**Finding the pressure at which Al3InAs2P2 (Pmm2) reaches a target volume per atom**

The aim is to find the pressure at which the volume per atom of Al3InAs2P2 (Pmm2) equals 22.735 Å³ to within 0.030 Å³. I use PET-OMAD-S calculations carried out with UPET. Only the settings 0, 0.5, 1 and 1.5 GPa could be computed, so the answer has to be chosen from among them.

My first run, at 0 GPa, gives 22.802 Å³. At this point my result was too high. It is known that pressure lowers the volume per atom, so the next setting I chose was 1 GPa, and it yielded 22.491 Å³. With the target bracketed by 0 GPa and 1 GPa, I try 0.5 GPa, which lies between the two, and find 22.643 Å³. I could not find a setting that reaches 22.735 Å³ within the tolerance. The neighbouring settings 0 GPa and 0.5 GPa bracket the target, yet both miss it. I report 0 GPa as the closest, at 22.802 Å³, and a straight line between the two results crosses the target at roughly 0.21 GPa.